## Adjusting share of Ni replaced by Li to reach a chosen density of states near the Fermi level in MnFeNi5Pt (P4/mmm)

This workflow looks for the share of Ni replaced by Li that brings the density of states near the Fermi level of MnFeNi5Pt (P4/mmm) to 0.936 states/eV per atom, allowing a deviation of 0.008 states/eV per atom, and answers the question with PBEsol calculations in VASP. The available settings are 0, 5, 10 and 20 %, and runs at any other setting are not possible.

A first calculation at 20 % yields 0.772 states/eV per atom. With the starting setting at the edge of what is available and its result below the target, the search can only proceed in one direction. It moves to 5 %, where the calculation returns 0.893 states/eV per atom.

The value approached the target but did not reach it, so the next run is made further along, at 0 %, giving 0.932 states/eV per atom. The value is close enough to the target, and the workflow ends the search at this point.